Biaxial strain in its plane as a handle on the mean nearest-neighbour distance of NbReS4 (single layer)

Let's find, for NbReS4 (single layer), the biaxial strain in its plane at which the mean nearest-neighbour distance is 2.410 Å, allowing 0.001 Å either way. The calculations are done with PBE in VASP. Before guessing, remember that the setting can only be 0, +0.8, +1.6 and +2.4 %, because those are the runs we are able to do.

Our first run is at +2.4 %, and it returns 2.426 Å. Here is the reasoning. The value is too high, and stretching a crystal usually moves its atoms apart. Following that, we pick +0.8 % and get 2.416 Å.

Put a straight line through the last two results and it crosses the target around -0.16 %. The closest setting on offer is 0 %, which gives 2.411 Å. Here the result is inside the tolerance, and the search is done after three runs.